The candidates are 11 crystals that contain gallium. The goal is a density of 5.4 g/cm³, within 0.2 g/cm³. We calculate the density of one candidate after another, with PBE in VASP. Known values of the mean atomic mass for all candidates:

```
candidate   structure  mean atomic mass (u)
AlGa2Sb2N        Imm2                 70.66
HfGa2          P6/mmm                105.98
Ga2CuAgSe4        I-4                 78.34
AlGaBi2          P3m1                128.67
Al3Ga2InN6         Cm                 34.94
GaIn5P6         P-4m2                 69.14
LaGa2BiO6         R32                 58.33
LiGaO2         Pna2_1                 27.17
AlGaIn2N4      P222_1                 47.80
TaNbGa2Fe4       R-3m                 79.59
Zr2Ga          I4/mcm                 84.06
```

Earlier results for crystals that contain gallium show that a higher mean atomic mass mostly goes with a higher density. We use this to choose.

1. First candidate: GaIn5P6. Result: 4.5 g/cm³.
2. This is too low, so we need a higher mean atomic mass. TaNbGa2Fe4 has 79.59 u. Its result is 10.2 g/cm³.
3. A straight line through the last two results puts the target at a mean atomic mass of about 70.79 u. Of those left, AlGa2Sb2N comes nearest, with 70.66 u. It gives 5.3 g/cm³.

This meets the target. AlGa2Sb2N has 5.3 g/cm³.